Locating the strain along [001] under uniaxial stress that yields a desired mean nearest-neighbour distance for Na2Se (antifluorite)

Using VASP with PBEsol, we search for the strain along [001] under uniaxial stress that brings the mean nearest-neighbour distance of Na2Se (antifluorite) to 2.914 Å within 0.001 Å. Calculations are available only at -3, -1.5, 0, +1.5 and +3 %.

The first run, at +1.5 %, gives 2.935 Å. The value obtained so far is too high. It is known that stretching a crystal usually moves its atoms apart, so the search moves to 0 % and obtains 2.928 Å.

A straight line through the last two runs reaches the target at about -3.0 %. The nearest available setting, -3 %, gives 2.914 Å. The search is complete after three runs, since this value matches the target within the tolerance.